Searching crystals that contain lanthanum for a given transverse speed of sound

We look among 10 crystals that contain lanthanum for one whose transverse speed of sound is 2.56 km/s, to within 0.05 km/s. Each candidate is calculated separately with PET-OMat-S in UPET 0.3.1. Earlier calculations give the volume per atom for each candidate, as follows.

| candidate | structure | volume per atom (Å³) |
|---|---|---|
| LaInRh2Bi | I4mm | 23.581 |
| LiLaVAs2 | Pmmm | 19.805 |
| La2Zn2CoNi7 | P-6m2 | 14.844 |
| La3Sn | Cu3Au type | 32.039 |
| La2V2O7 | Fd-3m | 12.943 |
| CsLaS2 | R-3m | 33.083 |
| LaNbCoAu | Amm2 | 21.236 |
| LaZn2GaAs | P4/nmm | 20.563 |
| LaGa3 | Cu3Au type | 22.453 |
| LaSnPb2 | P4/mmm | 29.917 |

For crystals that contain lanthanum, earlier results point one way: a larger volume per atom mostly comes with a lower transverse speed of sound. The choice of candidate follows this.

The first crystal calculated is La2V2O7. Result: 3.41 km/s. Too high. So next a crystal with a larger volume per atom: LaNbCoAu, whose volume per atom is 21.236 Å³. It gives 1.60 km/s. Join the last two results with a straight line and the target falls at a volume per atom near 16.838 Å³. We take La2Zn2CoNi7, with 14.844 Å³, and get 2.55 km/s. That matches the target of 2.56 km/s, so this crystal is the one, found after three runs.